Finding a crystal with a chosen elastic constant C12 among crystals of four elements

Our search covers 13 crystals of four elements. The target is an elastic constant C12 of 75.1 GPa with a tolerance of 4.0 GPa. Each step is one calculation with SevenNet-0+D3(BJ) in SevenNet 0.13.0.

Earlier calculations give the volume per atom of each candidate. The table below lists these values.

```
candidate    structure  volume per atom (Å³)
Mg2Zn3Cd2S7        R3m                21.818
MgCdSn2O6           R3                12.315
Ga4Te2SeS         P3m1                26.190
KNa4LiSb2         R-3m                28.578
SbAsTe2S           R3m                26.772
SrTaNO2           P4mm                13.363
NaZr2BiO6       P4/mmm                14.111
Y2GaInO6         P-6m2                13.516
Al4TeSeS2          R3m                23.939
KNa4AgSb2         R-3m                27.479
SrTaSbO6         F-43m                13.743
Mg2GaAgSe4       I-42m                25.346
Li6PIO5          F-43m                11.395
```

A trend from earlier results guides the choice. Among crystals of four elements, those whose volume per atom is larger mostly have an elastic constant C12 that is lower. Our first calculation is for Mg2Zn3Cd2S7. The elastic constant C12 is 47.9 GPa. That is too low, so next we pick a crystal with a smaller volume per atom: SrTaSbO6, at 13.743 Å³. It gives 80.3 GPa. From the last two points, a straight line gives a volume per atom of about 15.039 Å³ for the target. We pick NaZr2BiO6, whose volume per atom of 14.111 Å³ is nearest, and obtain 77.4 GPa. That is close enough to 75.1 GPa, and the search ends with this crystal.